### Looking for a crystal with a chosen maximum zone-centre phonon frequency without LO shift among crystals that contain antimony

The question here was which of the 11 crystals that contain antimony reaches a maximum zone-centre phonon frequency without LO shift of 204.56 cm⁻¹ to within 10.00 cm⁻¹. I used AM05 in SIESTA and calculated the candidates one after the other.

Before calculating anything, I listed the known mean atomic mass of every candidate.

| candidate | structure | mean atomic mass (u) |
|---|---|---|
| KMgSb | P4/nmm | 62 |
| LiLaCdSb2 | Pmmm | 100 |
| LuNiSb | half-Heusler | 118 |
| AlIn2SbAs2 | Imm2 | 88 |
| KCdSb | P4/nmm | 91 |
| Ta2SbPS2 | Cm | 96 |
| La4SbAs3 | Pm-3m | 113 |
| La4Bi3Sb | Pm-3m | 163 |
| Al2SbP | P-4m2 | 52 |
| CaCuSb | P6_3/mmc | 75 |
| GaInSb2 | P-4m2 | 107 |

Since earlier results for crystals that contain antimony show that a higher mean atomic mass mostly means a lower maximum zone-centre phonon frequency without LO shift, I used the mean atomic mass to decide where to look next.

1. The search started with KMgSb, whose maximum zone-centre phonon frequency without LO shift turned out to be 269.60 cm⁻¹.
2. The value was too high. I therefore picked CaCuSb, with a higher mean atomic mass of 75 u, and got 233.08 cm⁻¹.
3. Using the last two results for a linear estimate, I expected the target at a mean atomic mass of about 85 u. Among the remaining crystals, AlIn2SbAs2 with 88 u was the nearest, and its result was 331.29 cm⁻¹.
4. With AlIn2SbAs2, the search moved away from the target instead of closer, so the mean atomic mass is not all that counts. I still went on with the search. Since the result was above the target, I moved to a higher mean atomic mass and tried LuNiSb (118 u), which gave 212.81 cm⁻¹.

I took this crystal as the answer, having made four runs.